Here the question is at what share of Cl replaced by Br the lattice parameter a of AcClO (P4/nmm) comes to 4.249 Å within 0.003 Å, and it is answered by PBEsol calculations run in the unnamed plane-wave code. At 0, 25, 50, 75 and 100 %, and at no other setting, runs could be performed.

At 25 %, the initial value is 4.223 Å.
A second run at 75 % is needed, since the first value lies below the target and says nothing about the direction. It returns 4.248 Å.
The result meets the target of 4.249 Å within the tolerance, which ends the search.